Among 9 crystals of three elements, I searched for one with a Debye temperature within 20 K of 467 K, calculating the candidates one at a time with PET-OMat-S in UPET. I start from the volumes per atom obtained in earlier calculations, which the table below gives for each candidate.

```
candidate,structure,volume per atom (Å³)
Sc5AlN6,P31m,13.06
LaLuFe4,F-43m,16.43
Ga2InAs3,I-4m2,25.71
Sc4Ga3N7,C2/m,10.86
SiGe3Pb2,Cm,29.28
AlFe3C,Pm-3m,10.42
Ti3Ru2Mo,P4/mmm,15.02
GaInP2,P-4m2,23.56
Sc5GaN6,C2/m,11.29
```

I relied on a trend seen in earlier results for crystals of three elements: where the volume per atom is larger, the Debye temperature mostly falls.

My first calculation was for Ga2InAs3. The result is 276 K. Too low, so I looked for a smaller volume per atom and took Ti3Ru2Mo (15.02 Å³). The result is 406 K. Since the result is too low, the next candidate has a smaller volume per atom. I chose Sc5GaN6 (11.29 Å³), which gives 766 K. A straight line through the last two results puts the target at a volume per atom of about 14.39 Å³. Of the remaining candidates, Sc5AlN6 comes nearest, at 13.06 Å³. It gives 637 K. I made four runs in total and did not find the crystal I was looking for. By the rule behind the search and the values obtained, its volume per atom should lie between 13.06 Å³ and 15.02 Å³. None of the candidates left untried falls in that window. The nearest value came from Ti3Ru2Mo, with 406 K.